### Search over share of Ge replaced by Si for a given lattice parameter a of Ge3N4 (I-43d)

The runs below seek the share of Ge replaced by Si at which Ge3N4 (I-43d) has a lattice parameter a of 6.703 Å, within 0.020 Å. All of them were carried out with MACE-MPA-0 in MACE. Calculations in this data set can be run only at 0, 33.3, 50, 83.3 and 100 %, and no intermediate settings are available.

The initial run is made at 33.3 % and gives 6.768 Å. Being too high, this first value calls for a second run to find the direction. At 83.3 % the result is 6.554 Å. A linear estimate from the last two runs places the target near 48 %, so the next run is made at the nearest available setting, 50 %. It yields 6.696 Å. This meets the target of 6.703 Å within the tolerance, and the search stopped after three runs in total.